We want the lattice parameter a of Cu (fcc) to come to 3.5783 Å, give or take 0.0030 Å, and we look for the share of Cu replaced by V that does this. Each run is an r2SCAN calculation in VASP. Keep in mind that runs are possible only at 0, 3.7, 6.25 and 12.5 %.

The starting run at 3.7 % comes out at 3.5963 Å. Since the result is too high and one run gives no direction, we add a run at 12.5 %. It gives 3.6402 Å. The linear estimate from the two latest results is about 0.1 %. The closest setting to that is 0 %, which gives 3.5789 Å. This matches the target of 3.5783 Å within the tolerance, so the search stops after three runs.